# A screen of films with (11-20) faces for a chosen surface energy

Which of 11 films with (11-20) faces has a surface energy of 0.9 J/m², within 0.1 J/m²? We calculate the surface energy with PET-OMAD-S in UPET, one candidate at a time.

Each candidate's mean nearest-neighbour distance has been calculated before. The values are listed below.

| candidate | crystal structure | film | mean nearest-neighbour distance (Å) |
|---|---|---|---|
| CuRhO2(11-20) | R-3m | 6.1 Å | 1.844 |
| Al3AsN2(11-20) | P3m1 | 4.9 Å | 1.943 |
| Mg3ZnO4(11-20) | R-3m | 4.5 Å | 2.038 |
| Zn2CdSe3(11-20) | P3m1 | 4.1 Å | 2.402 |
| Ga2In3As3P2(11-20) | R3m | 6.2 Å | 2.477 |
| CdZnS2(11-20) | P3m1 | 5.9 Å | 2.324 |
| ZnHgSeS(11-20) | R3m | 8.1 Å | 2.382 |
| InBi(11-20) | NiAs type | 6.5 Å | 2.955 |
| ZrCu2WO6(11-20) | R-3 | 5.2 Å | 1.855 |
| TiNbC2(11-20) | R-3m | 9.3 Å | 2.105 |
| InAlN2(11-20) | R-3m | 7.7 Å | 2.045 |

Earlier results for films with (11-20) faces give a useful rule. A larger mean nearest-neighbour distance mostly comes with a lower surface energy. So the mean nearest-neighbour distance guides the choice. The first candidate is Zn2CdSe3(11-20). Its surface energy comes out at 0.3 J/m². Too low. We move to a smaller mean nearest-neighbour distance and pick CdZnS2(11-20), whose mean nearest-neighbour distance is 2.324 Å. This gives 0.4 J/m². A straight line through the last two results puts the target at a mean nearest-neighbour distance of about 1.934 Å. Of the remaining candidates, Al3AsN2(11-20) comes nearest (1.943 Å). It gives 0.9 J/m². The result is within the tolerance of the target. We have found the crystal.